The task was to find a crystal with an effective hole mass of 0.081 mₑ, within 0.010 mₑ, among 9 crystals of space group R3m. Calculations used PBEsol+D3(BJ) in GPAW, one crystal after another.

The minimum direct gap of every candidate was already known from earlier calculations. Here they are.

| candidate | minimum direct gap (eV) |
|---|---|
| GaInS2 | 0.968 |
| ZnHgS2 | 0.443 |
| BeHgS2 | 0.850 |
| ZnAlAsSe | 1.450 |
| MgHgS2 | 0.814 |
| ZnSiN2 | 0.784 |
| AlHgAsSe | 0.360 |
| Al2SbAs | 0.566 |
| AlTlAsP | 0.335 |

For crystals of space group R3m, earlier data linked minimum direct gap and effective hole mass. A larger minimum direct gap mostly came with a larger effective hole mass. That guided which candidate we tried.

First came ZnHgS2. Its effective hole mass was 0.176 mₑ.

That was too high. So a crystal with a smaller minimum direct gap came next: AlTlAsP, with 0.335 eV. It gave 0.084 mₑ.

That result lay within the tolerance. This was the crystal looked for, found after two runs.